Finding the strain along [0001] under uniaxial stress that gives YMn6Sn6 (P6/mmm) a chosen volume per atom

My aim was to find the strain along [0001] under uniaxial stress for which the volume per atom of YMn6Sn6 (P6/mmm) comes to 17.95 Å³ with an accuracy of 0.02 Å³. I did this with PBE in VASP. My calculations are limited to the settings -1.2, 0, +1.2 and +2.4 %.

The first calculation was at 0 %, and the result was 17.80 Å³.

Because stretching a crystal usually gives it more volume, and my value was too low, I tried +2.4 % next and obtained 18.11 Å³.

The straight line through the two most recent points meets the target at about +1.2 %, so I chose +1.2 % as the nearest possible setting. This gave 17.95 Å³.

Since this lies within the tolerance, I took it as the final result and stopped.